**Search among crystals that contain strontium for a target formation energy**

Which of 11 crystals that contain strontium has a formation energy of -3.364 eV/atom, within 0.030 eV/atom? The search answers this by calculating one candidate at a time with LDA in VASP. Earlier calculations give the mean nearest-neighbour distance for every candidate. They are listed below.

```
candidate             mean nearest-neighbour distance (Å)
Sr2HfPbO6 (Fm-3m)                                    2.21
BaSrZrSnO6 (Pmmm)                                    2.21
SrTiO3 (I4/mcm)                                      2.07
SrHf2PbO6 (Amm2)                                     2.11
BaSrHf2O6 (P4/mmm)                                   2.21
Sr2ZrPbO6 (Fm-3m)                                    2.23
Sr3ZrTi2O9 (P-3m1)                                   2.10
SrCaZr2O6 (Imm2)                                     2.13
SrTi2PbO6 (Fm-3m)                                    2.10
SrHf2PbO6 (Fm-3m)                                    2.20
Ba5SrSnPbO2 (P4/mmm)                                 2.85
```

The choice of candidates is guided by earlier results. For crystals that contain strontium, those with a larger mean nearest-neighbour distance mostly have a higher formation energy.

The search starts with SrCaZr2O6. The result is -3.706 eV/atom.

Too low a value calls for a larger mean nearest-neighbour distance. The next candidate is Sr2ZrPbO6, at 2.23 Å. The result is -2.837 eV/atom.

A straight line through the last two results puts the target at a mean nearest-neighbour distance of about 2.17 Å. Among the remaining candidates, SrHf2PbO6 (Fm-3m) comes nearest, at 2.20 Å. It gives -3.335 eV/atom.

At -3.335 eV/atom, SrHf2PbO6 (Fm-3m) is within the tolerance. The search stops here.